### Which of the crystals that contain phosphorus reaches a target density

This brief searches 10 crystals that contain phosphorus for one whose density is 2.8 g/cm³, to within 0.2 g/cm³. Each candidate is calculated in turn with PBEsol, using VASP.

The candidates and their known values of the mean atomic mass are given below.

```
candidate     structure  mean atomic mass (u)
Sc4Sb2AsP          P2/m                  66.2
SiGe2P4          P2_1/m                  42.5
Al4Ga4SbP7           Pm                  45.3
Li4Fe4SbAsP2       I4mm                  42.5
TiPtSiP          P4/nmm                  75.5
Al4AsP3            Amm2                  34.5
Mg4PbSb2P2       P4/mmm                  67.8
B7Sb3P4             R3m                  40.3
BaMoP2O8          P-3m1                  35.3
Ta2P3              Pnma                  91.0
```

Earlier results indicate that, for crystals that contain phosphorus, the density is mostly higher where the mean atomic mass is higher. The choice of candidates follows this pattern. We start with Li4Fe4SbAsP2, which gives 5.0 g/cm³. To bring the value down, the search moves to a lower mean atomic mass. With 34.5 u, Al4AsP3 is chosen, and it gives 2.7 g/cm³. With 2.7 g/cm³, Al4AsP3 meets the target, after two runs in all.